There are 10 crystals of space group R3 to choose from. The aim is an effective hole mass of 0.39 mₑ, within 0.06 mₑ. Candidates are calculated one after the other with LDA in SIESTA. The structures used here come from an earlier relaxation with PBEsol. The table below gives the minimum direct gap of each candidate, taken from earlier calculations.

```json
[
  {"candidate": "AlGa2N3", "minimum direct gap (eV)": 2.74},
  {"candidate": "ScGa5N6", "minimum direct gap (eV)": 2.33},
  {"candidate": "ZnSnBi2O6", "minimum direct gap (eV)": 3.20},
  {"candidate": "Ga5InN6", "minimum direct gap (eV)": 1.50},
  {"candidate": "Al3InO6", "minimum direct gap (eV)": 3.73},
  {"candidate": "ScGa3O6", "minimum direct gap (eV)": 3.39},
  {"candidate": "TaNbAg2O6", "minimum direct gap (eV)": 1.66},
  {"candidate": "SiGeSn2O6", "minimum direct gap (eV)": 2.99},
  {"candidate": "Mg2TiGeO6", "minimum direct gap (eV)": 3.24},
  {"candidate": "Mg2SiSnO6", "minimum direct gap (eV)": 3.57}
]
```

Earlier results suggest a rule that holds for crystals of space group R3. Where the minimum direct gap is larger, the effective hole mass is mostly larger as well. We follow this rule in choosing candidates.

We begin with TaNbAg2O6. The result is 1.75 mₑ. The value is too high. A smaller minimum direct gap is called for, so Ga5InN6 comes next (1.50 eV). The result is 0.40 mₑ. With this result the target is met. The search ends here.